Search among crystals that contain germanium for a given band gap

Of 10 crystals that contain germanium, the one whose band gap equals 2.5 eV to within 0.2 eV is to be identified. Calculations are done singly, with PBEsol+D3 using GPAW 26.7.0. Prior to these calculations, all structures had been relaxed using PBEsol.

For all candidates, the mean atomic mass is available in advance. The values are as follows.

```json
[
  {"candidate": "AlCu6Ge", "structure": "Pmm2", "mean atomic mass (u)": 60},
  {"candidate": "MgGeAs2", "structure": "Pna2_1", "mean atomic mass (u)": 62},
  {"candidate": "SiGeO4", "structure": "P2_1", "mean atomic mass (u)": 27},
  {"candidate": "Si5GeN8", "structure": "Pm", "mean atomic mass (u)": 23},
  {"candidate": "Ge2SnO6", "structure": "C2", "mean atomic mass (u)": 40},
  {"candidate": "Ge4Sn5PbC2", "structure": "C2", "mean atomic mass (u)": 93},
  {"candidate": "Na2ZnGeO4", "structure": "C222_1", "mean atomic mass (u)": 31},
  {"candidate": "Ge4SnPb5C2", "structure": "C2", "mean atomic mass (u)": 122},
  {"candidate": "GeO2", "structure": "I4_1/amd", "mean atomic mass (u)": 35},
  {"candidate": "GePb2C", "structure": "Pmn2_1", "mean atomic mass (u)": 125}
]
```

For crystals that contain germanium, previous results indicate that the band gap is mostly smaller when the mean atomic mass is higher. This is used to order the candidates.

For GeO2, the first candidate, the calculation gave 2.2 eV. The result falls short of the target. The next candidate is therefore SiGeO4, whose mean atomic mass is lower at 27 u. Its result was 4.2 eV. The straight line through the two latest results met the target at a mean atomic mass of about 34 u, and Na2ZnGeO4, at 31 u, was the nearest candidate left. It gave 2.6 eV. The result matches the target of 2.5 eV, so this is the crystal that was looked for. The search took three runs.